**Finding a crystal with the right volume per atom among crystals of space group I4/mmm**

The question here is which of 10 crystals of space group I4/mmm has a volume per atom of 11.9 Å³, within 0.5 Å³. We calculate the volume per atom one candidate at a time with PBEsol in the unnamed code.

Here is the mean atomic mass of each candidate, known before the search starts.

<table>
<tr><th>candidate</th><th>mean atomic mass (u)</th></tr>
<tr><td>Bi</td><td>209</td></tr>
<tr><td>Ir</td><td>192</td></tr>
<tr><td>B</td><td>11</td></tr>
<tr><td>InP</td><td>73</td></tr>
<tr><td>Au</td><td>197</td></tr>
<tr><td>CsC2O2</td><td>38</td></tr>
<tr><td>Al3V</td><td>33</td></tr>
<tr><td>As</td><td>75</td></tr>
<tr><td>Hg</td><td>201</td></tr>
<tr><td>SiO2</td><td>20</td></tr>
</table>

Among crystals of space group I4/mmm, earlier results show that a higher mean atomic mass mostly comes with a larger volume per atom. This guides which candidate we try next.

1. Starting with As, the volume per atom is 18.9 Å³.
2. The result exceeds the target. The next choice, SiO2, has a lower mean atomic mass of 20 u and gives 17.6 Å³.
3. The result exceeds the target, so a lower mean atomic mass is needed. B has 11 u and gives 5.8 Å³.

One thing to write down before we move on: this search finished without a hit. The rule we searched by and the numbers so far both point to a mean atomic mass between 11 u and 20 u, yet none of the candidates left untried has one in that range. Of everything we ran, SiO2 came closest, at 17.6 Å³.